**Finding a crystal with a given maximum atomic spin moment among crystals of space group R-3m**

Using PBE in VASP, I calculate the maximum atomic spin moment of 10 crystals of space group R-3m one at a time until one reaches 0.82 μB within 0.09 μB. The geometries come from a prior relaxation carried out with PBEsol. For each candidate, the density of states near the Fermi level from earlier calculations is:

| candidate | DOS within 0.2 eV of the Fermi level (states/eV per atom) |
|---|---|
| Mn2GaCo4Pb | 0.455 |
| AlCo | 0.873 |
| Fe2CoNi2 | 1.143 |
| Mn2PBr | 0.615 |
| NiPt | 1.403 |
| In2Co3Te2 | 0.866 |
| Mn2GaCo4Ge | 0.402 |
| Mn2GaCo4Sn | 0.435 |
| MnFeCo3Ni3 | 1.133 |
| Mn2GaCo4Si | 0.372 |

The choice follows what earlier results show for crystals of space group R-3m, namely that the maximum atomic spin moment tends to fall as the density of states near the Fermi level rises.

The search begins with Mn2PBr. Its maximum atomic spin moment is 2.74 μB. Above the target. A crystal with a higher density of states near the Fermi level comes next, NiPt with 1.403 states/eV per atom, giving 0.77 μB. That matches the target of 0.82 μB within the tolerance, and I stop after two runs.